Which of the films with (11-20) faces has the wanted maximum atomic spin moment

Search among 15 films with (11-20) faces for a maximum atomic spin moment of 1.0 μB, tolerance 0.1 μB. Each candidate run separately with PBEsol in GPAW.

Density of states near the Fermi level of the candidates, from earlier calculations:

| candidate | crystal structure | film | DOS within 0.2 eV of the Fermi level (states/eV per atom) |
|---|---|---|---|
| AlCo(11-20) | WC type | 4.1 Å | 1.3 |
| CoAg(11-20) | R-3m | 6.7 Å | 1.1 |
| FeCoPt(11-20) | P3m1 | 6.6 Å | 1.1 |
| CoNi(11-20) | WC type | 8.6 Å | 1.3 |
| CoPt(11-20) | R-3m | 9.3 Å | 1.2 |
| MnSiSb2(11-20) | P3m1 | 6.0 Å | 0.5 |
| CoRh(11-20) | WC type | 7.8 Å | 1.5 |
| CrPtTe2(11-20) | P-3m1 | 8.4 Å | 0.7 |
| MnNiTe2(11-20) | R-3m | 5.7 Å | 0.5 |
| CrCuSe2(11-20) | R3m | 5.5 Å | 0.4 |
| AlCoNi(11-20) | P3m1 | 6.5 Å | 1.1 |
| CoPd(11-20) | WC type | 7.9 Å | 1.2 |
| NiPd(11-20) | R-3m | 5.3 Å | 1.7 |
| FeCo(11-20) | R-3m | 3.7 Å | 1.2 |
| FeCoNi(11-20) | P3m1 | 3.7 Å | 1.3 |

For films with (11-20) faces, a higher density of states near the Fermi level mostly goes with a smaller maximum atomic spin moment. That is from earlier results. We use it to pick the next candidate.

First candidate: CrPtTe2(11-20). Maximum atomic spin moment: 2.9 μB. Over target, so higher density of states near the Fermi level next. Candidate CoRh(11-20), density of states near the Fermi level 1.5 states/eV per atom. Result: 2.0 μB. The value is too high. With a higher density of states near the Fermi level of 1.7 states/eV per atom, NiPd(11-20) is next and gives 1.0 μB. The crystal we looked for is found. The search ends.